The target is a volume per atom of 14.29 Å³, with a tolerance of 0.60 Å³, among 12 crystals of space group R-3m. Each candidate is calculated separately with PBEsol in VASP.

The table below gives the known mean atomic mass of each candidate.

```
candidate   mean atomic mass (u)
Co3PtSiS2                  66.30
NaInH4                     23.64
LuScTe2                   118.78
ReB3                       54.66
SrCdF4                     46.00
Co4CuPt3O8                 63.28
Bi2S3                     102.83
HfTiO2                     64.59
Ti2CrWC4                   47.45
GaInP2                     61.62
FeRu                       78.46
CrW4                      157.47
```

For crystals of space group R-3m, earlier results link a higher mean atomic mass to a larger volume per atom in most cases. This is used to pick the next candidate.

1. Starting with CrW4, the calculated volume per atom is 14.92 Å³.
2. The result is above the target, so I moved to a crystal with a lower mean atomic mass, namely LuScTe2 at 118.78 u. It gives 25.50 Å³.
3. The result for LuScTe2 moved away from the target, against the rule of thumb, so the mean atomic mass is not all that matters here. The search goes on. To bring the value down, the next candidate has a lower mean atomic mass: SrCdF4 (46.00 u). The result is 14.50 Å³.

The calculation for SrCdF4 gives 14.50 Å³, which meets the target of 14.29 Å³ after three runs.